## How to find the shear strain between [11-20] and [1-100] that gives MgZnO2 (R-3m) a wanted mean nearest-neighbour distance

Using CHGNet 0.3.0 in the chgnet package, we calculate the mean nearest-neighbour distance of MgZnO2 (R-3m) at several settings of the shear strain between [11-20] and [1-100], looking for the one that gives 2.131 Å within 0.001 Å. Runs are available at 0, +1.2, +2.4 and +3.6 % and at no other settings.

Our starting point is 0 %, which gives 2.138 Å. The value from the first run, made at the end of the range, is too high. The remaining settings all lie on one side, so +1.2 % comes next. It yields 2.131 Å. With 2.131 Å at +1.2 %, the target is met, and the search is done after two runs.